The question is which pressure gives KYS2 (R-3m) a lattice parameter c of 21.66 Å, with a tolerance of 0.03 Å. PBE calculations in GPAW 26.7.0 settle it. The available settings are 0, 1, 2 and 3 GPa. No other setting can be run.

The search begins at 0 GPa, with a result of 22.04 Å.

It is known that pressure usually shortens the lattice parameters. Because the current value is too high, the next run used 2 GPa and obtained 21.67 Å. This is within the tolerance. The search is complete after two runs.